# Selection of a crystal by shear modulus from crystals of space group P2/m

Calculations with SevenNet-0 in SevenNet are made for one candidate at a time, to find which of 10 crystals of space group P2/m has a shear modulus of 15.6 GPa within 2.0 GPa. The table below lists the mean nearest-neighbour distance of the candidates as known from earlier calculations.

| candidate | mean nearest-neighbour distance (Å) |
|---|---|
| Li2VInO4 | 2.14 |
| TaNb3S8 | 2.40 |
| Ti3TaAl6Ni2 | 2.59 |
| TaNb3Se8 | 2.58 |
| Al2WMo3 | 2.66 |
| TaNb3O8 | 2.01 |
| Cu3Ag3Au2Sn4 | 2.76 |
| Co4PdPt2Ir | 2.62 |
| Mg2ZnCd3Se6 | 2.64 |
| In6CoCu2Au3 | 2.72 |

It is known from earlier results for crystals of space group P2/m that the shear modulus is mostly lower when the mean nearest-neighbour distance is larger. The search is directed accordingly.

The search starts with TaNb3O8, giving 67.1 GPa. This is too high, so a crystal with a larger mean nearest-neighbour distance is taken next: Mg2ZnCd3Se6, with 2.64 Å. It gives 18.2 GPa. A straight line through the last two results places the target at a mean nearest-neighbour distance of about 2.67 Å. Of the remaining candidates, Al2WMo3 comes nearest (2.66 Å) and gives 19.6 GPa. Against the rule of thumb, the result for Al2WMo3 lies further from the target, so other factors besides the mean nearest-neighbour distance must play a role. The search continues. As the value is too high, In6CoCu2Au3 is calculated next, its mean nearest-neighbour distance being larger at 2.72 Å. The result is 14.6 GPa. The target is met by this crystal, so no further candidates are examined.